### Na3AgS2 (Ibam): the biaxial strain in the (001) plane for a given minimum direct gap

Wanted is the biaxial strain in the (001) plane at which the minimum direct gap of Na3AgS2 (Ibam) comes to 2.45 eV, give or take 0.01 eV. The answer comes from calculations with PBEsol in VASP 6.6.1. The available settings are limited to -0.5, 0, +0.5 and +1 %.

The first run is at 0 % and gives 2.54 eV. The value is too high. A single run gives no direction, so the next try is at -0.5 %. The result is 2.59 eV. Joined by a straight line, the last two runs reach the target at about +0.90 %. So the next run is at +1 %, the nearest setting available. It gives 2.45 eV. This is within the tolerance of the target. The search ends with three runs in total.

All runs are listed below in the order they were made.

| strain (%) | minimum direct gap (eV) |
|---|---|
| 0 | 2.54 |
| -0.5 | 2.59 |
| 1 | 2.45 |